### Finding the biaxial strain in the (010) plane that gives Ti3GeO8 (Cmmm) a chosen minimum direct gap

The task is to find the biaxial strain in the (010) plane that brings the minimum direct gap of Ti3GeO8 (Cmmm) to 1.31 eV, within 0.01 eV. Each run is a PBE calculation in SIESTA. Only the settings -2.4, -1.2, 0, +1.2 and +2.4 % are open to us.

The search starts at 0 %, which gives 1.38 eV. Too high so far. We cannot yet tell which way to move. The second run, at -2.4 %, yields 1.49 eV. Fitting a straight line to the last two runs gives about +1.5 %. So the next run is at +1.2 %. It gives 1.32 eV. The result is close enough to 1.31 eV. The search is complete after three runs.